## Finding the biaxial strain in the (0001) plane for a set mean nearest-neighbour distance in Ru2Mo2P3C (P3m1)

The task is to find the biaxial strain in the (0001) plane that brings the mean nearest-neighbour distance of Ru2Mo2P3C (P3m1) to 2.3360 Å, within 0.0006 Å. Each run uses PET-MAD-S 1.6 in UPET. Only the settings 0, +0.75, +1.5 and +2.25 % are available for this search.

At +2.25 %, the first calculation gives 2.3441 Å.

So far the result is too high, and stretching a crystal usually moves its atoms apart. The next run therefore uses +0.75 % and yields 2.3363 Å. This meets the target of 2.3360 Å within the tolerance, so no further run follows.